Using MACE-MPA-0 in MACE 0.3.16, we calculate the maximum zone-centre phonon frequency without LO shift of 8 crystals that contain cadmium one at a time until one comes to 229.5 cm⁻¹, within 20.0 cm⁻¹.

The following table summarises what earlier calculations tell us about the mean nearest-neighbour distance of each candidate.

| candidate | structure | mean nearest-neighbour distance (Å) |
|---|---|---|
| AlInCd2O5 | P6_3/mmc | 2.07 |
| CdO | rock salt | 2.39 |
| ZrTiCd2O6 | P4/mmm | 2.12 |
| Cd6Mo | Fm-3m | 3.00 |
| SrCdRuO4 | I4mm | 2.09 |
| Cd2MoSiO7 | Cm | 1.82 |
| CdAu2SiSe4 | I-4 | 2.45 |
| Cd4SnTeS4 | R3m | 2.80 |

Previous results for crystals that contain cadmium point to a simple trend, in which those with a larger mean nearest-neighbour distance mostly have a lower maximum zone-centre phonon frequency without LO shift. The choice of candidates follows this trend.

The first candidate is AlInCd2O5, and its maximum zone-centre phonon frequency without LO shift comes out as 623.9 cm⁻¹.

That is too high, so next comes a crystal with a larger mean nearest-neighbour distance: CdAu2SiSe4, whose mean nearest-neighbour distance is 2.45 Å. It gives 330.4 cm⁻¹.

The value is too high. Cd4SnTeS4 has a larger mean nearest-neighbour distance, namely 2.80 Å, so it comes next, giving 235.1 cm⁻¹.

This crystal meets the target of 229.5 cm⁻¹ within the tolerance, which ends the search after three runs.